Calculations with PBE in the unnamed plane-wave code were used to establish the pressure at which Nd2NiO4 (I4/mmm) attained a lattice parameter c of 12.3359 Å, with a tolerance of 0.0080 Å. The grid of settings comprised 0, 3, 6 and 9 GPa only.

The first run, at 0 GPa, gave 12.4540 Å.
The run so far had given a value that was too high. The next setting, 3 GPa, was taken on the side indicated because pressure usually shortens the lattice parameters. It yielded 12.3943 Å.
A linear estimate from the last two runs placed the target near 5.9 GPa, so the next run was made at 6 GPa, the closest available setting. It gave 12.3384 Å.
The value was within the tolerance, and the search was complete after three runs.